In this exercise, the minimum direct gap of 10 crystals that contain lanthanum is calculated candidate by candidate with PW91 in Quantum ESPRESSO 7.5, until one is found at 3.9 eV within 0.1 eV. The crystal structures used here had previously been relaxed with PBE. Each candidate's mean atomic mass is known already, and the table below lists it.

| candidate | structure | mean atomic mass (u) |
|---|---|---|
| LaSc2BO6 | R32 | 33.56 |
| La4S3N2 | Pnnm | 75.54 |
| LaLuAl2O6 | I-42m | 46.38 |
| La2I3Br3 | P-6 | 112.28 |
| LaScAl2O6 | P-3m1 | 33.38 |
| BaLa3Sb3S | P-6m2 | 118.93 |
| LaBO3 | P2_1/m | 39.54 |
| La3NbO7 | Cmcm | 56.51 |
| La4Te3N2 | Pnnm | 107.38 |
| LaIn2BO6 | R32 | 47.54 |

Earlier results for crystals that contain lanthanum show that those with a higher mean atomic mass mostly have a smaller minimum direct gap. This guides the choice of the next candidate.

1. For La4S3N2, the first candidate, the minimum direct gap is found to be 1.7 eV.
2. Since the value is too low, the next candidate should have a lower mean atomic mass. We choose LaSc2BO6 (33.56 u), which gives 3.6 eV.
3. The result falls short of the target. We therefore turn to LaScAl2O6, whose mean atomic mass is lower at 33.38 u, and obtain 3.9 eV.

This meets the requirement, and the search is complete after three runs.